Screening crystals that contain carbon by maximum zone-centre phonon frequency without LO shift

Calculations with rev-vdW-DF2 in CP2K 2026.2, made for one candidate at a time, are to find which of 8 crystals that contain carbon has a maximum zone-centre phonon frequency without LO shift of 522.7 cm⁻¹, within 10.0 cm⁻¹. Previous calculations provide the mean nearest-neighbour distance for all candidates.

```json
[
  {"candidate": "TiAlC2 (P4/mmm)", "mean nearest-neighbour distance (Å)": 2.150},
  {"candidate": "Y3TlC (Pm-3m)", "mean nearest-neighbour distance (Å)": 2.651},
  {"candidate": "ZrC (rock salt)", "mean nearest-neighbour distance (Å)": 2.345},
  {"candidate": "GaC (P6_3/mmc)", "mean nearest-neighbour distance (Å)": 1.998},
  {"candidate": "SiSnC2 (P-6m2)", "mean nearest-neighbour distance (Å)": 1.953},
  {"candidate": "Si2SnC (Fmm2)", "mean nearest-neighbour distance (Å)": 2.008},
  {"candidate": "HfC (rock salt)", "mean nearest-neighbour distance (Å)": 2.314},
  {"candidate": "TiC (rock salt)", "mean nearest-neighbour distance (Å)": 2.162}
]
```

Since earlier results for crystals that contain carbon mostly pair a larger mean nearest-neighbour distance with a lower maximum zone-centre phonon frequency without LO shift, the candidates are chosen accordingly.

1. For Si2SnC, the first candidate, the calculated maximum zone-centre phonon frequency without LO shift is 671.0 cm⁻¹.
2. The result is too high. The next candidate therefore has a larger mean nearest-neighbour distance: TiC, at 2.162 Å, which gives 521.4 cm⁻¹.

With this result the search is complete after two runs, and this crystal is the one sought.